**Which biaxial strain in the (100) plane gives the wanted band gap for GeO2 (rutile)**

The question was which biaxial strain in the (100) plane brings the band gap of GeO2 (rutile) to 1.76 eV, give or take 0.02 eV. I answered it with PBEsol runs in Quantum ESPRESSO. The calculations can only be done at -1, 0, +1 and +2 %, so those are the values to pick from.

I started at +2 %. That gave 1.30 eV. The value from the first run was too low, and that run already used an extreme setting. So the search can only go one way. +1 % comes next and gives 1.43 eV.

A straight line through the last two runs reaches the target at about −1.5 %. The nearest available setting is −1 %. It gave 1.76 eV. This lies within the tolerance of the target. The search took three runs.